This part asks at which strain along [100] under uniaxial stress the volume per atom of Cs2Sn2I3Br3 (Cmmm) comes to 43.81 Å³, with a tolerance of 0.02 Å³. To answer this, calculations were run with r2SCAN in the unnamed plane-wave code. Calculations can only be carried out at the following settings: -1.5, -1, -0.5 and 0 %.

The first run, at 0 %, gives 43.96 Å³. At this stage the value is too high. Since stretching a crystal usually gives it more volume, the search moved to -0.5 %, and the calculation there gave 43.80 Å³. This meets the target of 43.81 Å³ within the tolerance, and the search ends.